NbSiC2 (R3m): mean nearest-neighbour distance against thickness of a film with (11-20) faces

At what thickness of a film with (11-20) faces does the mean nearest-neighbour distance of NbSiC2 (R3m) reach 1.8794 Å, within 0.0010 Å? To be settled by PET-MAD-S 1.6 calculations in UPET 0.3.1. We are restricted to 4.8, 6.4, 8 and 9.6 Å. Any other setting cannot be run.

Run 1, at 6.4 Å, gives 1.8855 Å. That is above the target. With only one point the direction is unclear, so a second run at 8 Å, giving 1.9026 Å. The value moved the wrong way. Switched to the opposite side, 4.8 Å, which gives 1.8793 Å. This is close enough to 1.8794 Å, so the search ends here, after three runs.